Using PBE as run in VASP 6.6.1, calculations are performed for Ni3N (P6_322) at several values of the biaxial strain in the (0001) plane until its volume per atom lies within 0.02 Å³ of 10.01 Å³. For this question, the available settings are -2, -1, 0, +1 and +2 %. Runs at any setting in between cannot be made.

As a starting point, a run at 0 % yields 9.94 Å³. Stretching a crystal usually gives it more volume, as is known from physics. With the current value too low, this fixes the side on which the next setting lies, and +1 % was therefore run. Its result was 10.02 Å³. With this result the target of 10.01 Å³ is met within the tolerance, and the search ends.